## Finding a crystal with a given mean nearest-neighbour distance among crystals of space group P4/mmm

The question here is which of 13 crystals of space group P4/mmm has a mean nearest-neighbour distance of 2.417 Å, to within 0.030 Å. We calculate the mean nearest-neighbour distance for one candidate at a time with MACE-MPA-0 in MACE 0.3.16.

For every candidate, the mean atomic mass is known in advance and is listed below.

| candidate | mean atomic mass (u) |
|---|---|
| Al4CoIr | 59.85 |
| KScZr2O6 | 36.25 |
| TiAl2Rh | 51.19 |
| NaNb2FeO6 | 36.06 |
| Co3NiRu4 | 79.97 |
| La2GaCu | 102.77 |
| CsKNb2O6 | 45.38 |
| Ca2TiRuO6 | 32.51 |
| ScTi2AlO6 | 26.37 |
| Ba2SrZr3O9 | 52.00 |
| SrZrSeO2 | 57.96 |
| ScBN2 | 20.95 |
| NbSnPb2S6 | 81.84 |

Earlier results for crystals of space group P4/mmm show that those with a higher mean atomic mass mostly have a larger mean nearest-neighbour distance, which guides the choice. The first candidate is Ba2SrZr3O9, and its mean nearest-neighbour distance comes out as 2.286 Å. The result is too low. Choosing a higher mean atomic mass, we take Al4CoIr, whose mean atomic mass is 59.85 u, and get 2.475 Å. From a straight line through the last two results, the mean atomic mass we want is about 57.44 u. The nearest remaining candidate is SrZrSeO2 (57.96 u), giving 2.412 Å. This crystal is the one sought, which ends the search after three runs.